The band gap of ZnSnO3 (R3c) was calculated with VASP at the PBEsol+D3(BJ) level for several values of the strain along [0001] under uniaxial stress, until a value of 1.259 eV was reached within 0.005 eV. The available settings are restricted to 0, +0.75, +1.5 and +2.25 %.

A value of 1.286 eV resulted from the initial run at 0 %. The first run sat at the edge of the available settings and exceeded the target. The search therefore moved inward to +0.75 %, where the result was 1.258 eV. With this value, the target is reproduced within the tolerance, and the search was terminated. Exactly 1.259 eV would be reached at approximately +0.723 %, as estimated by interpolation between the runs.